Finding the biaxial strain in the (0001) plane that gives Zr3Hf2TaN6 (P3m1) the wanted volume per atom

To find the biaxial strain in the (0001) plane that brings the volume per atom of Zr3Hf2TaN6 (P3m1) to 11.04 Å³, within a tolerance of 0.03 Å³, a sequence of SevenNet-l3i5 calculations was run with SevenNet. Only the settings -4.5, -3, -1.5 and 0 % are accessible to the calculations, which restricts the comparison to these points.

The first run, at 0 %, gives 11.74 Å³. The result so far was too high, and since stretching a crystal usually gives it more volume, the next run used -3 %, which gave 11.28 Å³. Drawing a straight line through the last two points suggests roughly -4.6 %, so the run is made at the nearest setting, -4.5 %, which yields 11.05 Å³. This lies within the tolerance, and the search ended there.